A mean nearest-neighbour distance of 2.415 Å, within 0.001 Å, is targeted for NiIrSiGe (Pmn2_1) by varying the shear strain between [010] and [001]. All runs were made in MACE 0.3.16 with MACE-MPA-0. Apart from 0, +1.5, +3 and +4.5 %, no settings are accessible to the runs.

Starting at +4.5 %, the result is 2.399 Å. +1.5 % was taken next, giving 2.411 Å. This follows because the first run, made at an extreme setting, was too low, so only settings on one side were left. A linear estimate from the last two runs puts the target at about +0.5 %. The closest setting available, 0 %, was used and gives 2.414 Å. The result is close enough to the target of 2.415 Å, and three runs were needed in total.

The table below lists every run mentioned above, in the sequence in which the runs were made.

```
strain (%)  mean nearest-neighbour distance (Å)
4.5                                       2.399
1.5                                       2.411
0                                         2.414
```